### Steering TiSiC2 (P6_3mc) towards a target volume per atom through the biaxial strain in the (0001) plane

At what biaxial strain in the (0001) plane does the volume per atom of TiSiC2 (P6_3mc) reach 11.87 Å³, to within 0.03 Å³? Calculations with PBE in GPAW 26.7.0 answer the question. The choice is limited, as the calculations can be carried out only at -1.5, 0, +1.5 and +3 %.

The first run, at −1.5 %, gives 11.66 Å³. At this point the value is too low. It is well established that stretching a crystal usually gives it more volume, so 0 % is the sensible next step. It gives 11.86 Å³. That lies within the tolerance, and no further runs are needed.